Selecting from single layers by electron affinity

The search covers 9 single layers. For each candidate, PySCF 2.15.1 calculates the electron affinity with LDA. The target is 5.366 eV, with a tolerance of 0.090 eV. The crystal structures were relaxed beforehand with rVV10. For each candidate, the band gap is already known from earlier calculations. The table shows these values.

```
candidate  band gap (eV)
Ge2SeS              1.32
AlN                 3.00
GeS                 1.65
WTe2                1.00
Al2Ge2Se5           0.16
SnS                 1.47
GeSnBi4S8           0.63
SnSb2Te4            0.56
MgCl2               5.71
```

Earlier results cover single layers. They show that a larger band gap mostly comes with a smaller electron affinity. The workflow uses this to pick candidates.

The search starts with GeS. The result is 3.810 eV.

The value falls short of the target. A crystal with a smaller band gap is chosen next: Al2Ge2Se5, at 0.16 eV. It gives 5.352 eV.

This is the crystal the search was looking for. It was found after two runs.